I want to know at which biaxial strain in the (001) plane the band gap of SiO2 (rutile) reaches 4.65 eV, within 0.03 eV. I answer this with PBE calculations in FLEUR MaX-R8.1. The available runs cover -1.5, 0, +1.5 and +3 % and nothing in between.

I start at 0 % and get 5.04 eV.

The value is too high. With a single run I cannot tell the direction, so I make a second run at +3 %, which gives 4.65 eV.

This lies close enough to the target of 4.65 eV, and I stopped after two runs.